### TiCrSiN (R3m): finding the right biaxial strain in the (0001) plane for a target in-plane stress

So for TiCrSiN (R3m), we're looking for the biaxial strain in the (0001) plane where the in-plane stress comes out at -6.1 GPa, within 0.5 GPa. The runs are PBEsol, done in GPAW. Runs are possible at -2, -1, +1 and +2 %. That's the full list.

Let's begin at +1 %. We get 2.5 GPa. So far the value is too high. We know that more stretching needs more tensile stress. So the next setting is -1 %. It gives -2.9 GPa.

Draw a straight line through the last two runs. It hits the target at about -2.2 %. The nearest setting we can use is -2 %. There we get -5.8 GPa. That is inside the tolerance. We end the search after three runs.